The aim is to find, among 12 crystals of three elements, a crystal whose maximum zone-centre phonon frequency without LO shift is 1006.65 cm⁻¹ to within 10.00 cm⁻¹. Candidates were calculated one after another using PET-OMat-S in UPET. For each candidate, the mean nearest-neighbour distance has already been calculated. These values are collected below.

| candidate | mean nearest-neighbour distance (Å) |
|---|---|
| YSc2N3 (Immm) | 2.280 |
| Ti2Pb3S7 (I4/mmm) | 2.552 |
| LiPSe2 (C2/m) | 2.403 |
| Ta3VO10 (Amm2) | 1.847 |
| In3NiSn (Cm) | 2.839 |
| MgCdS2 (P3m1) | 2.496 |
| Co3Ni2Ir (P-3m1) | 2.499 |
| WMoN2 (Pmma) | 2.182 |
| AlNiCu2 (P4/mmm) | 2.522 |
| Mn3PtF8 (P-42m) | 2.201 |
| Co2Cu2Ag (R-3m) | 2.511 |
| Ru6SiGe2 (P-6) | 2.434 |

In earlier results for crystals of three elements, crystals with a larger mean nearest-neighbour distance have mostly shown a lower maximum zone-centre phonon frequency without LO shift. This observation is used to choose among the candidates.

Starting with Ru6SiGe2, the result is 401.56 cm⁻¹.

As the result falls short of the target, the search moves to a smaller mean nearest-neighbour distance. The next candidate, Ta3VO10 (1.847 Å), yields 1004.27 cm⁻¹.

This crystal meets the target within the tolerance and is the one sought.